### Screening of crystals that contain lanthanum by formation energy

Among 10 crystals that contain lanthanum, a crystal with a formation energy of -1.437 eV/atom, to within 0.080 eV/atom, was sought. Candidates were calculated one after another with PBEsol, using VASP.

For each candidate, the mean nearest-neighbour distance obtained in earlier calculations is listed in the table that follows.

| candidate | mean nearest-neighbour distance (Å) |
|---|---|
| La2FeO4 (I4/mmm) | 2.1311 |
| LaAlO3 (cubic perovskite) | 2.0418 |
| LaYIn2O6 (P3m1) | 2.2629 |
| RbLaAsCl (R3m) | 3.0846 |
| LaMg4Si3 (P4/mmm) | 2.6926 |
| CsLaTaFeO6 (F-43m) | 2.1667 |
| CaLa2HfO6 (P2_1/c) | 2.1522 |
| LaY3Te4O4 (C2) | 2.4687 |
| CsLaGe2O6 (P4/mmm) | 2.0953 |
| La2BrCl5 (Pm) | 2.9263 |

Earlier work on crystals that contain lanthanum had shown a general tendency for a larger mean nearest-neighbour distance to accompany a higher formation energy, and the search followed this tendency.

For LaAlO3, the first candidate, the calculated formation energy was -3.449 eV/atom. As the value fell short of the target, the next candidate was La2BrCl5, whose mean nearest-neighbour distance was larger at 2.9263 Å. The result was -2.446 eV/atom. Being too low, the result led to the choice of RbLaAsCl, a crystal with a larger mean nearest-neighbour distance of 3.0846 Å, which yielded -1.479 eV/atom. The crystal was therefore the one sought, and the search concluded.